I look among 8 crystals of space group P-4m2 for one with an effective electron mass of 0.39 mₑ, to within 0.01 mₑ. Each candidate is calculated in turn with SCAN in VASP. The geometries come from an earlier relaxation with r2SCAN. Earlier calculations give the following band gap for the candidates:

```
candidate   band gap (eV)
HfGeO4              1.653
TiGeO4              2.619
MgZn2PbTe4          0.935
ZrGeO4              1.550
ZrHf3O8             4.934
MgZn2HgTe4          0.937
MgZn2CdTe4          1.515
Hf3SnO8             3.238
```

Among crystals of space group P-4m2, a larger band gap has mostly gone with a larger effective electron mass in earlier results, so I let the band gap guide my choice.

1. Run 1 is MgZn2PbTe4, giving 0.25 mₑ.
2. Below target, so I go to ZrGeO4, with a larger band gap of 1.550 eV, and get 0.29 mₑ.
3. A straight line through the last two results puts the target at a band gap of about 3.088 eV. Of the candidates left, Hf3SnO8 is nearest (3.238 eV), and it gives 0.46 mₑ.
4. Linear estimate: a band gap of about 2.543 eV. Among the remaining crystals TiGeO4 comes closest at 2.619 eV. It gives 0.39 mₑ.

That is the one. I stop here.